For Sr2SeSO2 (Cc), the biaxial strain in the (001) plane is sought that brings the band gap to 1.109 eV, within 0.010 eV, using PBE+D4 calculations in CP2K 2026.2. The accessible settings are limited to 0, +1, +2 and +3 %.

Starting at 0 %, the value is 1.082 eV. Starting from an end of the range gave a value that was too low. All remaining settings lie on one side, and +1 % is next. The result is 1.144 eV. No setting meets the tolerance. The results for 0 % and +1 % bracket the target of 1.109 eV, but neither lies within tolerance. The closest is 0 %, at 1.082 eV. A straight line between the two results reaches 1.109 eV at about +0.4 %.